This brief seeks the strain along [0001] under uniaxial stress that brings the volume per atom of Cr2Se3 (R-3) to 18.57 Å³ within 0.01 Å³, using PBEsol in Quantum ESPRESSO. Calculations are restricted to 0, +0.75, +1.5 and +2.25 %, with no values in between.

First run: 18.40 Å³ at 0 %. So far the value is too low. It is known that stretching a crystal usually gives it more volume. Accordingly, +1.5 % is tried next and gives 18.51 Å³. From the last two runs, a linear estimate places the target at roughly +2.32 %. The run at +2.25 %, the nearest setting, yields 18.58 Å³. This is within the tolerance, so the search ends.